The task is to tune the biaxial strain in its plane for Sb6Te8S (single layer) until its electron affinity is 4.45 eV, give or take 0.02 eV. Each run is a TPSS calculation in VASP. The atomic positions and cells were first relaxed with PBEsol. The setting is limited to a fixed set. It can take 0, +0.8, +1.6 and +2.4 %, and nothing in between.

The first run is at 0 %. It gives 4.28 eV. As the first run was made at an end of the range and fell short, there is just one direction left to explore. Trying +0.8 % gives 4.40 eV. The last step went the right way, but not far enough. So we go further, to +1.6 %. This gives 4.52 eV. Result: no setting works. +0.8 % and +1.6 % sit next to each other and bracket 4.45 eV. Neither is close enough. The nearest is +0.8 % at 4.40 eV. Interpolating linearly between them gives about +1.13 %.